Using PBE in CP2K, we search for the share of Sn replaced by Ge at which the volume per atom of SiSn (C2/m) equals 28.37 Å³ within 0.30 Å³. Keep in mind that runs exist for 0, 25, 50, 75 and 100 % only.

We start at 50 % and get 24.99 Å³. We are below the target. To find out which direction helps, we run at 25 % as well, which gives 26.64 Å³. We are closer now, but still short of the target. Going further to 0 % gives 28.21 Å³. We are within the tolerance now, so the search stops here after three runs.